# Determination of the biaxial strain in the (100) plane at which Hf2TiNbO8 (Pmmm) attains a prescribed density

For Hf2TiNbO8 (Pmmm), the biaxial strain in the (100) plane is sought at which the density amounts to 7.61 g/cm³, with a tolerance of 0.02 g/cm³. Calculations with PBEsol in VASP serve to find it. The settings open to calculation are restricted to -2.4, -1.2, 0, +1.2 and +2.4 %.

A value of 7.38 g/cm³ results from the first run, at 0 %. Because the current result is too low and stretching a crystal usually lowers its density, the search proceeds to −1.2 %. The value found there is 7.49 g/cm³.

If the last two runs are joined by a straight line, the target is reached at about −2.5 %. The nearest setting that can be used is −2.4 %, where the value is 7.60 g/cm³. With this result the target of 7.61 g/cm³ is reached within the tolerance, and the search is ended.